At which shear strain between [001] and [010] does the mean nearest-neighbour distance of HfSi (NiAs type) come to 2.628 Å, within 0.004 Å? Calculations with PBEsol in VASP 6.6.1 are used to answer this. The available settings are limited to 0, +2.25, +4.5 and +6.75 %.

The first run, at 0 %, gives 2.696 Å.

The first run used the setting at one end of the range. Its value was too high. Only settings on one side are left, so +4.5 % is next. It gives 2.648 Å.

The linear estimate from the last two runs is about +6.4 %. The closest setting that can be run is +6.75 %, and it gives 2.626 Å.

The result lies close enough to the target of 2.628 Å, so no further run is needed.